Search among crystals of four elements for a wanted maximum zone-centre phonon frequency without LO shift

One candidate at a time, the maximum zone-centre phonon frequency without LO shift is calculated with PET-MAD-S 1.6 in UPET 0.3.1 until one of 12 crystals of four elements gives 745.65 cm⁻¹ within 20.00 cm⁻¹.

Candidates and their mean nearest-neighbour distance from prior calculations:

```
candidate           mean nearest-neighbour distance (Å)
MgZrInRu (P4mm)                                  2.8244
Mg2Zn3Te4S (Cm)                                  2.5589
K2TaSbO6 (P4/mmm)                                2.1526
ZrTi2MoSi4 (Pmmm)                                2.5838
Zn2Cd2SeS3 (P3m1)                                2.4010
Zn2CdHgS4 (Cm)                                   2.3861
Cd2Cu2AsP (P-6m2)                                2.5244
Ti3V3Al2C4 (P-3m1)                               2.1703
TiTaZnPt (P4mm)                                  2.7360
HfSi4Ge4C (R3m)                                  2.2667
HgPbSeS (R3m)                                    2.8811
Al2Ga3InN6 (Cm)                                  1.9294
```

Guide for the search: in crystals of four elements, earlier results pair a larger mean nearest-neighbour distance mostly with a lower maximum zone-centre phonon frequency without LO shift.

The first candidate, Mg2Zn3Te4S, gives 306.53 cm⁻¹. Being below the target, this result points to a crystal with a smaller mean nearest-neighbour distance. Al2Ga3InN6, whose mean nearest-neighbour distance is 1.9294 Å, gives 767.42 cm⁻¹. A larger mean nearest-neighbour distance should lower the result. Candidate K2TaSbO6 (2.1526 Å) gives 811.94 cm⁻¹. K2TaSbO6 does not follow the rule of thumb: its result is further from the target. Other factors besides the mean nearest-neighbour distance play a part. Since the value is above the target, HfSi4Ge4C follows, with its larger mean nearest-neighbour distance of 2.2667 Å. It gives 756.15 cm⁻¹. This crystal is the one sought. Search complete.